### Target defect formation energy among calcium vacancies

Which of 11 calcium vacancies has a defect formation energy of 7.5 eV, to within 0.4 eV? Calculations with SevenNet-l3i5 in SevenNet, one candidate at a time, answer this. We already have the maximum shifts of a host atom of all the candidates from earlier work:

```
candidate  crystal structure                                                                defect  max. shift of a host atom (Å)
CaPd2            cubic Laves                                          Ca vacancy, cell of 23 atoms                          0.471
CaCo2P2               I4/mmm                                          Ca vacancy, cell of 24 atoms                          0.018
Ca2Ge2Sn              P4/mbm                                          Ca vacancy, cell of 29 atoms                          0.066
Ca3PbF8               P4/mmm                            Ca vacancy (site 2 of 2), cell of 23 atoms                          0.604
CaPbF4                  R-3m  Ca vacancy, −1% biaxial strain in the (0001) plane, cell of 23 atoms                          0.447
CaCuO2                P4/mmm                                          Ca vacancy, cell of 31 atoms                          0.149
CaCu2O3                 Pmmn                                          Ca vacancy, cell of 23 atoms                          0.415
CaAl2            cubic Laves                                          Ca vacancy, cell of 23 atoms                          0.144
CaZnF4                I4_1/a                                          Ca vacancy, cell of 23 atoms                          0.484
CaSe               rock salt                                          Ca vacancy, cell of 31 atoms                          0.075
CaCN2                   R-3m                                          Ca vacancy, cell of 31 atoms                          0.239
```

Earlier results for calcium vacancies show that those with a larger maximum shift of a host atom mostly have a higher defect formation energy, which guides the choice.

A first calculation, for the Ca vacancy in CaCN2, yields a defect formation energy of 6.4 eV.

Too low, then, so we look for a larger maximum shift of a host atom and pick the Ca vacancy in CaCu2O3 (0.415 Å). The result is 6.6 eV.

The result is too low. Choosing a larger maximum shift of a host atom, we take the Ca vacancy in CaPbF4, whose maximum shift of a host atom is 0.447 Å, and get 10.2 eV.

The results gathered so far, together with the search rule, narrow the maximum shift of a host atom of the wanted crystal to between 0.415 Å and 0.447 Å. As there are no untried candidates in that range, the search ends here. The closest we got was the Ca vacancy in CaCu2O3's value of 6.6 eV.